We look for a crystal among 12 crystals of four elements whose Young's modulus is 71.73 GPa, to within 5.00 GPa. Each candidate is calculated in turn, using SevenNet-l3i5 in SevenNet 0.13.0. The candidates and their volumes per atom, known from earlier calculations, are shown in the table below.

| candidate | volume per atom (Å³) |
|---|---|
| SiGe2Sn3N8 (C2) | 13.246 |
| Al2B2SbAs3 (Cm) | 19.491 |
| Ge3SnTe2Se2 (Pm) | 27.472 |
| ZrSi2PbO8 (Pmmm) | 11.203 |
| Ba2HfReO6 (P4/mmm) | 14.210 |
| BaCaFe2O6 (P4/mmm) | 12.199 |
| Mg2GeSnS6 (R3) | 20.455 |
| In4PClO4 (C2/m) | 18.384 |
| MgZn3Si4N8 (R-3m) | 8.817 |
| TiAl2PbO6 (P-3m1) | 11.684 |
| Y3GaCu4O8 (C2/m) | 14.576 |
| AlGa4As4N (I-4m2) | 20.802 |

Earlier results indicate a rule for crystals of four elements. Those with a larger volume per atom mostly show a lower Young's modulus. The search relies on this rule. We start with ZrSi2PbO8. The calculation gives 194.77 GPa. The target is lower than this result. A candidate with a larger volume per atom is therefore chosen. AlGa4As4N, at 20.802 Å³, gives 72.22 GPa. This crystal fulfils the target of 71.73 GPa. The search is complete.